A target maximum zone-centre phonon frequency without LO shift among crystals with the half-Heusler structure that contain oxygen

Task: find, among 8 crystals with the half-Heusler structure that contain oxygen, a crystal whose maximum zone-centre phonon frequency without LO shift is 242.4 cm⁻¹ (tolerance 3.0 cm⁻¹). Method: PBEsol, program: VASP 6.6.1, one candidate per run. The table gives the mean nearest-neighbour distance of the candidates, taken from earlier calculations.

```
candidate  mean nearest-neighbour distance (Å)
HfSeO                                     2.55
LiAgO                                     2.30
CeSeO                                     2.70
LaOF                                      2.46
CsRbO                                     2.99
TiSeO                                     2.45
CeTeO                                     2.87
ZrSeO                                     2.57
```

Earlier results for crystals with the half-Heusler structure that contain oxygen show that those with a larger mean nearest-neighbour distance mostly have a lower maximum zone-centre phonon frequency without LO shift. This guides the choice of the next candidate. First candidate: CeTeO, with 186.6 cm⁻¹. To raise the result, CeSeO is taken next, with a smaller mean nearest-neighbour distance of 2.70 Å. It gives 228.8 cm⁻¹. Fitting a straight line to the last two results gives a mean nearest-neighbour distance of roughly 2.65 Å. Of those left, ZrSeO (2.57 Å) is nearest, and its value is 263.4 cm⁻¹. After three runs, the search stops here. The rule and the results so far place the mean nearest-neighbour distance of the wanted crystal between 2.57 Å and 2.70 Å. No untried candidate has a mean nearest-neighbour distance in that range. The closest value came from CeSeO, with 228.8 cm⁻¹.